## Search for the biaxial strain in the plane normal to [111] that yields a target volume per atom in Mg2Ge (antifluorite)

The biaxial strain in the plane normal to [111] at which the volume per atom of Mg2Ge (antifluorite) reaches 22.78 Å³, within 0.06 Å³, is determined from PBE calculations performed with the unnamed plane-wave code. Calculations were restricted to -2.5, -2.08, -1.67, -1.25, 0, +0.42, +0.83, +1.25, +1.67, +2.08 and +2.5 %.

The search is started at 0 %, where 22.06 Å³ is obtained.
The current value was too low. Given that stretching a crystal usually gives it more volume, a run at +1.25 % was carried out, and 22.50 Å³ was found.
A straight line through the last two runs reaches the target at about +2.05 %. The nearest available setting, +2.08 %, gives 22.79 Å³.
This result is within the tolerance, so the search was concluded.